Finding the biaxial strain in the (0001) plane that gives SiO2 (P6_222) a desired minimum direct gap

We want to find the biaxial strain in the (0001) plane at which SiO2 (P6_222) has a minimum direct gap of 5.76 eV, to within 0.01 eV, using PBEsol calculations in the unnamed plane-wave code. Calculations are available only at the following settings: -2.4, -1.2, 0, +1.2 and +2.4 %.

The search opens with a run at 0 %, which gives 5.73 eV. Being below the target, this result calls for a second run to find the trend. At -1.2 % we obtain 5.68 eV. From a linear estimate based on the last two runs, the target should be reached near +0.7 %. The closest setting we can use is +1.2 %, and it yields 5.76 eV. With that, the target is met within the tolerance, and the search ends.